At which biaxial strain in the (001) plane does Mg4ZnCdO6 (Pm) have a minimum direct gap of 4.92 eV? Tolerance 0.01 eV. Runs use PBE0 in the unnamed plane-wave code. Note on geometry. Relaxed earlier with r2SCAN, a different method. Settings are limited to -1, -0.5, 0, +0.5 and +1 %. Other values cannot be run.

Initial setting -1 %. Got 4.96 eV. The first run used the setting at one end of the range. Its value was too high. Only settings on one side are left, so -0.5 % is next. It gives 4.92 eV. That is within the tolerance. We stop here.